## MnPbO4 (Cmmm): setting the density by way of the biaxial strain in the (001) plane

The question here is at which biaxial strain in the (001) plane the density of MnPbO4 (Cmmm) reaches 7.231 g/cm³, within 0.020 g/cm³, and we answer it with PET-OMat-S calculations in UPET. What we have to work with is a fixed set of settings, namely -1.5, 0, +1.5 and +3 %.

First we try 0 %. That gives 7.386 g/cm³. What we have so far is too high. Physics helps here: stretching a crystal usually lowers its density. Following that, the next setting is +3 %, and it gives 7.077 g/cm³. Following a straight line through the last two results lands us near +1.5 %. Running at the closest setting, +1.5 %, we get 7.232 g/cm³. This lands close enough to 7.231 g/cm³, so we are done after three runs.